Question: which of 11 zinc-doped crystals has a maximum gap near the Fermi level of 1.99 eV, within 0.20 eV? Maximum gap near the Fermi level was calculated one candidate at a time with HSE06 in the unnamed code. Each candidate already has a calculated distance to the site's neighbours from earlier work. These are the values:

| candidate | crystal structure | defect | mean distance to neighbours (Å) |
|---|---|---|---|
| BaMgF4 | Cmc2_1 | Zn-doped, cell of 24 atoms | 2.05 |
| CdCN2 | R-3m | Zn-doped, cell of 32 atoms | 2.24 |
| GaInCuAgSe4 | I-4 | Zn-doped, cell of 32 atoms | 2.50 |
| Cu2SiS3 | Cmc2_1 | Zn-doped, cell of 36 atoms | 2.36 |
| LiO | P6_3/mmc | Zn-doped, cell of 72 atoms | 2.13 |
| CdP2 | Pna2_1 | Zn-doped, cell of 24 atoms | 2.46 |
| Ga3InP4 | Amm2 | Zn-doped, cell of 32 atoms | 2.36 |
| AlAgS2 | P3m1 | Zn-doped, cell of 36 atoms | 2.46 |
| MgAl2O4 | Cmcm | Zn-doped, cell of 70 atoms | 2.05 |
| In4CuAg3Te8 | P-4 | Zn-doped, cell of 32 atoms | 2.67 |
| CuAgHgSiSe4 | I-4 | Zn-doped, cell of 32 atoms | 2.56 |

Previous results for zinc-doped crystals say that a larger distance to the site's neighbours mostly means a smaller maximum gap near the Fermi level, at least within this group. The search relies on that.

The first run, for Zn-doped In4CuAg3Te8, gives 1.03 eV. That is below target. Next is Zn-doped CuAgHgSiSe4, with a smaller distance to the site's neighbours of 2.56 Å. Result: 1.05 eV. Too low, so next a crystal with a smaller distance to the site's neighbours: Zn-doped CdP2 (2.46 Å), which gives 2.07 eV. This crystal meets the target within the tolerance. Total: three runs.